At what thickness of a film with (11-20) faces is the work function of NbS (WC type) equal to 4.102 eV, within 0.008 eV? We answer with MS2 runs in GPAW 26.7.0. All crystal structures had first been relaxed with r2SCAN. Runs are possible only at 4.9, 6.5, 8.2 and 9.8 Å.

A first run at 4.9 Å yields 3.947 eV. Result of the first run: too low, at the end of the range. Hence the search continues on the one remaining side, with 8.2 Å, which gives 4.034 eV. Not far enough yet. The next run, further along at 9.8 Å, gives 4.098 eV. This lies within the tolerance, so the search ends after three runs.